We seek, among 12 crystals of space group Cm that contain sulfur, a crystal whose density equals 7.77 g/cm³ to within 0.20 g/cm³. Each candidate is computed in turn with PBEsol in VASP.

Known values of mean atomic mass for all candidates are given in the following table.

\begin{tabular}{lr}
\hline
candidate & mean atomic mass (u) \\
\hline
Mg2Zn6TeSeS6 & 52.49 \\
Cs2RbKS6 & 58.27 \\
Cu2HgGeSeS3 & 71.93 \\
Mg5PbSe3S3 & 55.15 \\
GaAuHg2Se3S & 117.11 \\
Hg5PbSe4S2 & 132.51 \\
Cd3HgTe2SeS & 113.01 \\
Cd6SeS5 & 76.14 \\
Zn3Hg2Te3S2 & 104.42 \\
MgCd2HgS4 & 72.24 \\
Mg4TeSeS2 & 45.99 \\
Ge3TeSeS & 76.09 \\
\hline
\end{tabular}

Within crystals of space group Cm that contain sulfur, previous results link a higher mean atomic mass mostly to a higher density. The next candidate is chosen with this in mind.

1. For Cd3HgTe2SeS, the first candidate, the calculated density is 6.19 g/cm³.
2. A higher mean atomic mass is needed, and Hg5PbSe4S2 (132.51 u) is calculated next, returning 7.68 g/cm³.

This crystal is the one sought, and the search ends after two runs.